Finding the biaxial strain in the (0001) plane that gives Sc6InN7 (R-3m) the mean nearest-neighbour distance we want

Our goal here is a mean nearest-neighbour distance of 2.261 Å for Sc6InN7 (R-3m), within 0.003 Å. We vary the biaxial strain in the (0001) plane and calculate each setting with PBEsol in VASP 6.6.1. The settings we can actually compute are -3, -1.5, 0, +1.5 and +3 %, and that is the full list.

At 0 %, our first calculation gives 2.242 Å. Right now we are too low. Here the physics helps: stretching a crystal usually moves its atoms apart. That points us to +3 %, which gives 2.277 Å. A straight line through our last two results says about +1.6 %. We pick +1.5 %, the setting nearest to it, and get 2.259 Å. The run at +1.5 % gives 2.259 Å, and that meets the target.